Finding a crystal with a chosen lattice parameter a among crystals with the zinc-blende structure

Among 15 crystals with the zinc-blende structure, the aim is to find one whose lattice parameter a is 4.69 Å, within 0.09 Å. Each candidate is calculated in turn with r2SCAN+rVV10 using VASP 6.6.1.

The mean atomic mass of each candidate is already known and is listed below:

```
candidate,mean atomic mass (u)
HfC,95
GeC,42
InBi,162
HgTe,164
InAs,95
TaN,97
YCl,62
GaN,42
HgSe,140
BAs,43
PbTe,167
PbSe,143
GeSn,96
CO,14
GeTe,100
```

Among crystals with the zinc-blende structure, a higher mean atomic mass has mostly gone with a larger lattice parameter a in earlier results, and the search uses this as a guide.

1. The search starts with HgTe, whose lattice parameter a comes out as 6.54 Å.
2. The result is above the target. The next candidate, YCl, has a lower mean atomic mass of 62 u and gives 6.19 Å.
3. Since the value is too high, the search turns to a lower mean atomic mass, choosing CO (14 u). It gives 4.33 Å.
4. Too low, so GeC is tried next, with a higher mean atomic mass of 42 u. Its result is 4.56 Å.
5. By a linear estimate from the last two results, the target lies near a mean atomic mass of 58 u. The closest remaining candidate is BAs (43 u), which gives 4.78 Å.

This crystal is the one that was looked for, so the search ends after five runs.